To locate the biaxial strain in the (110) plane at which Cd2SO (P4/mmm) attains a mean nearest-neighbour distance of 2.5274 Å within 0.0030 Å, we performed PET-OMat-S calculations in UPET 0.3.1 at several settings. Within the present set of calculations, the setting can take only the values -1, -0.5, 0, +0.5 and +1 %, and values in between are not accessible.

At 0 %, the starting point of the search, the result is 2.5522 Å.
As the current result is too high and stretching a crystal usually moves its atoms apart, the search continues on the side this indicates, with -1 %. That run gives 2.5266 Å.
That is close enough to the target, so the search stops at this point, having taken two runs.